Finding the number of layers that gives BN (R3m) a chosen band gap

Using GPAW 26.7.0 with LDA, runs at several values of the number of layers are made until the band gap of BN (R3m) is within 0.1 eV of 4.0 eV. Runs are available only at the following settings: 1, 2, 3 and 5 layers.

The search starts at 1 layer, which gives 4.6 eV.

Since the first value, taken at one end of the available settings, was too high, the remaining candidates all lie on a single side. Next comes 2 layers, and it gives 4.3 eV.

Going the same way a bit further, the run at 5 layers gives 3.7 eV.

The target sits between what 2 layers and 5 layers give, so the run at 3 layers comes next and yields 4.1 eV.

The result lies within the tolerance, and the search is finished.